## Target volume per atom for ZrTiH2 (Pmmm): search over strain along [010] under uniaxial stress

This search targets a volume per atom of 11.25 Å³, within 0.01 Å³, for ZrTiH2 (Pmmm), varying the strain along [010] under uniaxial stress. All runs use PBEsol in VASP. Calculations are available only at the following settings: 0, +1, +2 and +3 %.

Starting at 0 %, the calculation returns 11.20 Å³. It is known that stretching a crystal usually gives it more volume. As the value was too low, the search moved to +1 %, and the result was 11.25 Å³. This meets the target within the tolerance. In total, two runs were needed.